## Finding a crystal with a given electronic permittivity among crystals that contain zirconium

One candidate at a time, the electronic permittivity is calculated with PBEsol in VASP until one of 13 crystals that contain zirconium gives 5.31 within 0.10. Minimum direct gap of each candidate, from earlier calculations:

```
candidate   structure  minimum direct gap (eV)
KBaZrNbO6       F-43m                     2.29
Mg4ZrSnO8        P2/m                     3.50
MgZrAlIr        F-43m                     1.44
ZrHfO4           Pnc2                     4.44
ZrO2             C2/m                     4.62
ZrSnPb2O6       Fm-3m                     2.49
ZrO2         fluorite                     3.75
ZrHfSi2O8       P-4m2                     3.61
ZrTiS4            I-4                     1.90
ZrHfTiGeO8        I-4                     3.47
ZrSiO4       P2_12_12                     3.19
Zr3SiO8         P-4m2                     1.73
ZrHf3O8          Amm2                     4.45
```

The choice of candidate relies on earlier results for crystals that contain zirconium, in which a larger minimum direct gap mostly came with a lower electronic permittivity.

The first candidate, Zr3SiO8, gives 5.55.

Since the value is above the target, ZrTiS4 follows, with its larger minimum direct gap of 1.90 eV. It gives 6.70.

The value for ZrTiS4 went the wrong way. The minimum direct gap is evidently not the only factor. A larger minimum direct gap should lower the result. Candidate KBaZrNbO6 (2.29 eV) gives 5.36.

This crystal meets the target within tolerance, found after three runs. End of search.